Calculations with PBEsol in SIESTA 5.4.2 are used to find a suitable strain along [0001] under uniaxial stress for Hf2Ti3N5 (R-3m). The target is a density of 9.275 g/cm³. The tolerance is 0.006 g/cm³. Only the settings -1, 0, +1 and +2 % are available for runs.

At 0 %, the first run gives 9.236 g/cm³. The current value is too low. It is known that stretching a crystal usually lowers its density. The search therefore moves to -1 %, which gives 9.277 g/cm³. The result is close enough to the target. The search finishes after two runs.